Finding a crystal with a wanted electron affinity among films that contain niobium

Among 8 films that contain niobium, I looked for one with an electron affinity of 1.264 eV, within 0.200 eV, calculating the electron affinity with LDA in Quantum ESPRESSO 7.5 for one candidate at a time.

Earlier calculations provide the band gap for all of the candidates, which I list here.

\begin{tabular}{lrrr}
\hline
candidate & crystal structure & film & band gap (eV) \\
\hline
Li2NbBiO6(11-20) & R-3 & 7.7 Å & 1.05 \\
NaLiNb2O6(0001) & – & 9 Å, Na at the surface & 4.03 \\
NaNbO3(11-20) & R3c & 10.8 Å & 2.60 \\
NbAlO4(010) & Cmmm & 9.7 Å & 1.43 \\
LiNb2HO6(0001) & – & 9 Å, H at the surface & 3.42 \\
KLiNb2O6(0001) & – & 9 Å, K at the surface & 3.19 \\
LiNbO3(0001) & R-3 & 13.9 Å & 3.98 \\
Li2TaNbN4(010) & C2/m & 7.6 Å & 0.51 \\
\hline
\end{tabular}

To choose the next candidate, I relied on earlier results for films that contain niobium: those with a larger band gap mostly show a smaller electron affinity. For Li2NbBiO6(11-20), the first candidate, the result was 6.239 eV. The result being too high, the next candidate was NaLiNb2O6(0001), which has a larger band gap (4.03 eV). It gave 1.163 eV. The search can stop here, as this crystal matches the target value, 1.264 eV.